Which of 12 films with (001) faces has an ionisation energy of 7.19 eV, within 0.10 eV? To answer this, we calculate the ionisation energy with PBEsol in GPAW 26.7.0, one candidate at a time. These calculations start from structures that had been relaxed with PBE, not with the method used for the values themselves. For each candidate, the band gap is known from earlier calculations:

<table>
<tr><th>candidate</th><th>crystal structure</th><th>film</th><th>band gap (eV)</th></tr>
<tr><td>WPbO4(001)</td><td>I4_1/a</td><td>12.3 Å</td><td>3.152</td></tr>
<tr><td>SiGeO4(001)</td><td>P2_1/c</td><td>9.4 Å</td><td>2.555</td></tr>
<tr><td>BaF2(001)</td><td>Pnma</td><td>16.0 Å</td><td>5.937</td></tr>
<tr><td>SrCuO2(001)</td><td>Cmcm</td><td>4.0 Å</td><td>0.365</td></tr>
<tr><td>NaBiSe2(001)</td><td>Fd-3m</td><td>15.1 Å</td><td>1.307</td></tr>
<tr><td>MgS(001)</td><td>rock salt</td><td>7.8 Å</td><td>2.708</td></tr>
<tr><td>ZrTiO4(001)</td><td>–</td><td>8 Å, O at the surface</td><td>2.450</td></tr>
<tr><td>Zr3Ti3Se4O8(001)</td><td>–</td><td>8 Å, Se at the surface</td><td>0.990</td></tr>
<tr><td>Si(001)</td><td>C2/m</td><td>11.1 Å, H-capped</td><td>1.095</td></tr>
<tr><td>HfO2(001)</td><td>P2_1/c</td><td>13.2 Å</td><td>3.736</td></tr>
<tr><td>RuP4(001)</td><td>P-1</td><td>11.7 Å</td><td>0.201</td></tr>
<tr><td>KIO4(001)</td><td>I4_1/a</td><td>13.0 Å</td><td>2.606</td></tr>
</table>

Since earlier results for films with (001) faces show that a larger band gap mostly goes with a higher ionisation energy, we can use the band gap to guide the choice.

The search starts with KIO4(001), which gives 7.77 eV. This is above the target. A smaller band gap should help. NaBiSe2(001) has a band gap of 1.307 eV, and its result is 4.92 eV. A straight line through the last two results puts the target at a band gap of about 2.342 eV. Of the remaining candidates, ZrTiO4(001) comes nearest, with 2.450 eV, and gives 6.26 eV. That is too low, so the next candidate should have a larger band gap: SiGeO4(001), at 2.555 eV. It gives 7.13 eV. That is close enough to 7.19 eV, and the search ends with this crystal.